## Selection from crystals that contain rubidium on the basis of minimum direct gap

Which of 10 crystals that contain rubidium has a minimum direct gap of 3.13 eV, within 0.20 eV, was determined by calculating the minimum direct gap of the candidates one by one with G0W0@PBEsol in VASP. The structures used here were obtained from a preceding relaxation with PBEsol. For each candidate, the mean atomic mass is already known and is given in the table below.

```
candidate     structure  mean atomic mass (u)
RbScSe2            R-3m                    72
RbLaSe2            R-3m                    96
RbF           rock salt                    52
Rb2AlAuF6         Fm-3m                    51
RbYS2              R-3m                    60
Rb2S       antifluorite                    68
RbAlO2            Fd-3m                    36
RbCl          rock salt                    60
Rb2Te      antifluorite                   100
RbAuSe             Cmcm                   120
```

Candidates were selected with the help of earlier results for crystals that contain rubidium, which show that a higher mean atomic mass mostly coincides with a smaller minimum direct gap.

A value of 4.37 eV was obtained for the first candidate, RbYS2. Since the value exceeded the target, RbScSe2, with a higher mean atomic mass of 72 u, was calculated next, yielding 3.43 eV. This result is too high, so a crystal with a higher mean atomic mass was chosen next: RbLaSe2, whose mean atomic mass is 96 u. It gave 3.87 eV. The result for RbLaSe2 moved away from the target, contrary to the rule of thumb, which indicates that the mean atomic mass is not the only factor. The search was nevertheless continued. A crystal with a higher mean atomic mass was required, since the result was too high. For Rb2Te, with 100 u, the calculation yielded 3.59 eV. The result lay above the target. Accordingly, a candidate with a higher mean atomic mass was selected, namely RbAuSe (120 u), which gave 3.13 eV. With this value, the crystal sought was found, and no further candidates were examined.